The aim is to find the biaxial strain in the (001) plane at which the band gap of Zn2SeS (P-4m2) reaches 1.208 eV, within 0.008 eV. Calculations with LDA (VWN) in FLEUR MaX-R8.1 are used to answer this. Before these calculations, all structures had been relaxed using PBE. Calculations are available only at 0, +1, +2 and +3 %, so the question can be answered only for these settings.

The search begins at 0 %, where the result is 1.230 eV. Because the opening run at the extreme end of the range already produced a value above the target, the search could move in one direction only. At +2 % the result was 1.131 eV. As the target lies between the results for 0 % and +2 %, the next setting chosen is +1 %, with a result of 1.210 eV. That value is acceptable, and the search is complete. From interpolation between the runs, a value of exactly 1.208 eV is expected at about +1.03 %.